**A target effective electron mass among crystals of four elements**

Calculations with mBJ in VASP 6.6.1 search 12 crystals of four elements for an effective electron mass of 0.412 mₑ, within 0.030 mₑ. One candidate is calculated at a time. Structure relaxation was done earlier, with PBEsol.

For each candidate, the band gap was calculated earlier. These values appear below.

| candidate | structure | band gap (eV) |
|---|---|---|
| CsNaI2O8 | R-3m | 4.97 |
| ScGa2InO6 | P3m1 | 4.08 |
| BaSrHf2O6 | Imm2 | 5.40 |
| NaSbTeSe | P3m1 | 0.59 |
| Li6AsPO8 | P23 | 6.92 |
| Sc2AlGaO6 | P-6m2 | 5.25 |
| NbInGe2O8 | I-4m2 | 4.08 |
| HfGe2SnO8 | I-4 | 4.04 |
| HgPbSeS | P3m1 | 1.20 |
| CaMgSnO4 | I4mm | 4.11 |
| SiGeSn4O8 | P3m1 | 1.93 |
| Zn3TeSeS | P3m1 | 1.69 |

The search was guided by earlier results for crystals of four elements. In these, the effective electron mass is mostly larger where the band gap is larger.

The first calculation, for CsNaI2O8, gives 1.021 mₑ.

This exceeds the target. HfGe2SnO8 is chosen next, since its band gap of 4.04 eV is smaller. The result is 0.389 mₑ.

This crystal is therefore the one sought.